ZrTiSi2 (Pmn2_1): steering its volume per atom with the strain along [010] under uniaxial stress

For ZrTiSi2 (Pmn2_1), the goal is a volume per atom of 15.80 Å³, with a tolerance of 0.01 Å³. The setting to vary is the strain along [010] under uniaxial stress, and each run is a PET-OMAD-S calculation in UPET. The available runs cover -4.5, -3, -1.5 and 0 % and nothing in between.

At 0 %, the first calculation yields 15.90 Å³.

So far the result is too high, and stretching a crystal usually gives it more volume. That points the search toward −1.5 %, where the value becomes 15.81 Å³. This result falls inside the tolerance, and the search stops here.